## Which of the crystals of space group R3m has the wanted density of states near the Fermi level

Among 10 crystals of space group R3m, we look for one with a density of states near the Fermi level of 0.20 states/eV per atom ± 0.01 states/eV per atom. Candidates are calculated one by one with LDA in SIESTA. Structures had been relaxed with rev-vdW-DF2 before these calculations.

Known beforehand is the mean atomic mass of every candidate:

\begin{tabular}{lr}
\hline
candidate & mean atomic mass (u) \\
\hline
AlCuPBr & 50.4 \\
B2TeC & 40.3 \\
TaSi4SnC4 & 46.0 \\
GaGeSbTe4 & 110.6 \\
Si3C2 & 21.7 \\
Si3GeC6 & 22.9 \\
NbSe2 & 83.6 \\
Si3SnC6 & 27.5 \\
Si3PbC6 & 36.4 \\
Si3Ge2Sn2C3 & 50.3 \\
\hline
\end{tabular}

In earlier results for crystals of space group R3m, mean atomic masses and densities of states near the Fermi level mostly rise together. A higher mean atomic mass thus suggests a higher density of states near the Fermi level.

The search starts with Si3GeC6, which gives 0.17 states/eV per atom. To raise the result, the next crystal has a higher mean atomic mass: Si3SnC6, 27.5 u, giving 0.21 states/eV per atom. The search is over: this is the crystal sought. Total: two runs.